# Tuning the volume per atom of Ru4Si3Ge (R3) through the strain along [0001] under uniaxial stress

Our aim is to find the strain along [0001] under uniaxial stress at which Ru4Si3Ge (R3) has a volume per atom of 13.504 Å³, within 0.010 Å³. To this end we carry out a series of r2SCAN calculations in VASP. We should keep in mind that runs are possible only at -1.5, -0.75, 0, +0.75 and +1.5 %.

The search opens with a run at 0 %, which gives 13.401 Å³. We know that stretching a crystal usually gives it more volume. With the current value too low, this points us toward +1.5 %, and the run there gives 13.510 Å³. This meets the target of 13.504 Å³ within the tolerance, which brings the search to an end. If we interpolate between the runs, the value of exactly 13.504 Å³ corresponds to about +1.417 %.